To find a crystal among 13 crystals of four elements with a formation energy of -0.93 eV/atom to within 0.10 eV/atom, sequential PBEsol calculations were carried out in VASP. Earlier calculations had provided the volume per atom for every candidate, as summarised in the following table.

| candidate | volume per atom (Å³) |
|---|---|
| La2TiAlS6 (P4/mmm) | 19.9 |
| HfNiBi2O6 (R3) | 13.0 |
| MgCd3Hg3Te7 (R3m) | 34.3 |
| In4Sb2AsP (Pm) | 30.6 |
| AlIn5Sb3As3 (P3m1) | 30.4 |
| Mn2Au2SbAs (P4mm) | 17.7 |
| Ta2NbPO2 (Pm) | 13.3 |
| ZrCo6SiGe5 (P-6m2) | 12.6 |
| LaY2TaO7 (Cmcm) | 13.4 |
| ZrHf2Pb3O9 (P4/mmm) | 14.0 |
| Al8NiCuMo2 (P4/mmm) | 17.2 |
| Sc2GaInSe6 (P-6m2) | 25.2 |
| TiSnPb2O6 (I4/m) | 12.7 |

The selection relied on a trend observed earlier for crystals of four elements: where the volume per atom was larger, the formation energy was mostly higher as well.

The calculation for HfNiBi2O6, the first candidate, yielded -1.82 eV/atom.

The result fell short of the target, so a candidate with a larger volume per atom was calculated next. For La2TiAlS6, with 19.9 Å³, the result was -1.55 eV/atom.

This result was too low, so a crystal with a larger volume per atom was taken next: Sc2GaInSe6, with 25.2 Å³, gave -0.90 eV/atom.

This value fell within the tolerance, so the crystal was accepted and the search was concluded.